Thickness of a film with (11-20) faces needed to reach a target ionisation energy in AlInSbAs (P3m1)

Using PBEsol in the unnamed plane-wave code, we determine at which thickness of a film with (11-20) faces the ionisation energy of AlInSbAs (P3m1) comes to 4.921 eV, within 0.009 eV. Keep in mind that runs exist only for 6.5, 8.6, 10.8 and 13 Å, so the answer must be one of these settings.

At 10.8 Å, the starting point, the result is 4.993 eV.

This is too high, and with only one run it is not yet clear which way to go. A second run is therefore made at 13 Å, giving 4.922 eV. Since this lies within the tolerance, the search is finished.